We need the thickness of a film with (110) faces that brings the band gap of InP (zinc blende) to 2.396 eV, within 0.040 eV. Runs are made with HSE06@PBE in GPAW. The input structures had already been relaxed using PBEsol. Results can be obtained only for 4.2, 8.4, 12.5 and 16.7 Å.

First run, at 16.7 Å: 1.655 eV.

Too low on the first run, which used an end setting. The remaining settings all lie on one side. Next: 12.5 Å. Result: 1.752 eV.

Still short of the target. We continue in the same direction to 4.2 Å and get 2.377 eV.

The target was 2.396 eV. This result is within the tolerance, so the search stops.